Our question concerns Ge (diamond): what biaxial strain in the (111) plane brings its density to 5.35 g/cm³, give or take 0.01 g/cm³? To find out, we run PET-OMAD-S calculations in UPET 0.3.1. You are limited to the settings -0.75, 0, +0.75 and +1.5 %, and no runs can be made at values in between.

At 0 %, where we start, the calculation gives 5.29 g/cm³.

Our current result is too low, and we know that stretching a crystal usually lowers its density. This tells us which side of the range to search, and the next run, with -0.75 %, gives 5.35 g/cm³. This result is within the tolerance, which completes the search.